At which share of I replaced by H does the lattice parameter a of KI (rock salt) reach 6.95 Å, within 0.06 Å? We answer this with AM05 calculations in SIESTA 5.4.2. In this exercise, calculations are limited to 0, 25, 50, 75 and 100 %.

At 0 %, the first calculation gives 7.13 Å. Our first run sat at the end of the range of settings, and its value came out too high. Only settings on one side remain, so we try 25 % next, which gives 6.97 Å. That is close enough to the target of 6.95 Å, and we stop after two runs.